For ZnS (P6_3mc), the biaxial strain in the (11-20) plane is sought at which the band gap comes to 2.50 eV within 0.02 eV. The runs use r2SCAN+D4 in VASP 6.6.1. The crystal structures were relaxed with HSE06 beforehand. Calculations are available only at the following settings: -2.4, -1.2, 0, +1.2 and +2.4 %.

At 0 %, the first run yields 2.65 eV. This is too high, and one run does not show which way to go. A second run at -2.4 % gives 2.70 eV. Going the other way, the run at +1.2 % gives 2.50 eV. This meets the target of 2.50 eV: +1.2 % gives 2.50 eV, after three runs.